# Searching among sheets that contain selenium for a wanted ionisation energy

There are 11 sheets that contain selenium to choose from. The target is an ionisation energy of 5.402 eV, with a tolerance of 0.040 eV. The candidates are calculated one after another with PBEsol+D3(BJ) in SIESTA 5.4.2. The crystal structures had been relaxed with PBE+D3(BJ) before these calculations. Earlier calculations provide the band gap of all candidates. These values are listed below.

<table>
<tr><th>candidate</th><th>form</th><th>band gap (eV)</th></tr>
<tr><td>Sb2Se3</td><td>2 layers</td><td>0.743</td></tr>
<tr><td>GaSe</td><td>4 layers</td><td>1.089</td></tr>
<tr><td>GaInSe2</td><td>2 layers</td><td>1.079</td></tr>
<tr><td>BiSb3Te4Se2</td><td>single layer</td><td>0.738</td></tr>
<tr><td>InCuP2Se6</td><td>single layer</td><td>0.589</td></tr>
<tr><td>InSe</td><td>3 layers</td><td>0.799</td></tr>
<tr><td>BiSbTe2Se</td><td>single layer</td><td>0.883</td></tr>
<tr><td>SnSeS</td><td>single layer</td><td>0.921</td></tr>
<tr><td>Sb2Te2Se</td><td>3 layers</td><td>0.260</td></tr>
<tr><td>BiSbTeSe2</td><td>3 layers</td><td>0.485</td></tr>
<tr><td>In8Te2Se5S</td><td>single layer</td><td>1.575</td></tr>
</table>

The choice of candidate follows earlier results. For sheets that contain selenium, the band gap and the ionisation energy mostly rise together. For the first run, I chose BiSb3Te4Se2. Its calculated ionisation energy is 5.111 eV. This result is too low. So the next candidate should have a larger band gap. I chose SnSeS, with a band gap of 0.921 eV. It gives 6.165 eV. Following a linear estimate, the target should lie at a band gap of about 0.789 eV. No remaining crystal is closer to this than InSe, at 0.799 eV. Its result is 5.426 eV. The result lies within the tolerance. This crystal is the answer, found after three runs.